The question to be answered is at which biaxial strain in the (010) plane the band gap of Si6Ge3Sn3N16 (P1) reaches 2.615 eV, within 0.005 eV. It is answered by calculations with LDA in VASP. Prior to these calculations, each crystal structure was relaxed with r2SCAN. Calculations can be carried out at the following settings only: -2.25, -1.5, -0.75 and 0 %.

First, the calculation is carried out at −1.5 %. The result is 2.699 eV. This is too high, and from a single run the direction of the next step cannot be known. A second run is therefore made at −2.25 %, giving 2.721 eV. As the last step led away from the target, the next run is placed on the other side, at 0 %, giving 2.612 eV. This is within the tolerance, and the search is ended.

In the table that follows, the runs are reproduced in the sequence in which they were carried out.

<table>
<tr><th>strain (%)</th><th>band gap (eV)</th></tr>
<tr><td>−1.5</td><td>2.699</td></tr>
<tr><td>−2.25</td><td>2.721</td></tr>
<tr><td>0</td><td>2.612</td></tr>
</table>